Finding a suitable effective electron mass among crystals that contain scandium

In this example we search 12 crystals that contain scandium for one with an effective electron mass of 0.209 mₑ, within 0.010 mₑ. Each candidate's effective electron mass is calculated in turn with SCAN in VASP. The crystal structures used here had already been relaxed with PBEsol, which is a different method.

Earlier calculations provide the following values of the minimum direct gap for the candidates.

| candidate | minimum direct gap (eV) |
|---|---|
| YScN2 (R-3m) | 1.034 |
| ScInN2 (P-6m2) | 0.997 |
| ScGaInN3 (P3m1) | 2.229 |
| ScAlGaInO6 (R3) | 3.700 |
| ScAlGa2N4 (P-42m) | 3.322 |
| Sc3In2N5 (R-3m) | 2.269 |
| Sc3InN4 (I4/mmm) | 1.092 |
| Sc2AlInN4 (R-3m) | 2.557 |
| ScAlGaN3 (P3m1) | 2.501 |
| Sc3GaIn3N7 (R3m) | 1.335 |
| YSc3In3N7 (R3m) | 1.703 |
| La2ScAlO6 (Fm-3m) | 3.707 |

A helpful pattern from earlier results on crystals that contain scandium is that a larger minimum direct gap usually comes with a larger effective electron mass. We follow it when choosing. We start with La2ScAlO6, whose effective electron mass comes out as 0.580 mₑ. We are above the target, so we go to Sc3GaIn3N7, whose minimum direct gap is smaller at 1.335 eV. This gives 0.370 mₑ. The result is above the target, so the next candidate should have a smaller minimum direct gap. We choose YScN2, with 1.034 eV, and get 0.211 mₑ. The result is near enough to 0.209 mₑ, and this crystal is the one we wanted.